Which of 11 crystals of space group P-3m1 that contain sulfur has a transverse speed of sound of 1.635 km/s, within 0.040 km/s? We calculate the transverse speed of sound with SevenNet-0 in SevenNet, one candidate at a time. We already have the mean atomic mass for all candidates. They are listed here.

| candidate | mean atomic mass (u) |
|---|---|
| LiNbS2 | 41 |
| Ce2ZrS6 | 63 |
| Pb3SeS2 | 127 |
| ScGaAu2S4 | 80 |
| Mg3SO2 | 23 |
| Pb2SeS | 131 |
| Ce2TeS2 | 94 |
| Pb3Se2S | 135 |
| Y2S3 | 55 |
| SnPb2S3 | 105 |
| Hf2SN2 | 83 |

In crystals of space group P-3m1 that contain sulfur, mean atomic mass and transverse speed of sound mostly move in opposite directions: a higher mean atomic mass goes with a lower transverse speed of sound. Earlier results show this, and we use it here. First candidate: Y2S3. Result: 2.154 km/s. The result is above the target. Next: a crystal with a higher mean atomic mass, namely Hf2SN2 (83 u). Result: 2.252 km/s. This is further from the target, not closer. So mean atomic mass does not explain everything. The search continues after Hf2SN2. Since the result is too high, we choose a crystal with a higher mean atomic mass. This is Pb3SeS2, at 127 u. Its result is 1.694 km/s. From a straight line through the two most recent points, a mean atomic mass of about 132 u is expected to meet the target. Among those left, Pb2SeS (131 u) is nearest, and its result is 1.650 km/s. So this is the crystal we were looking for.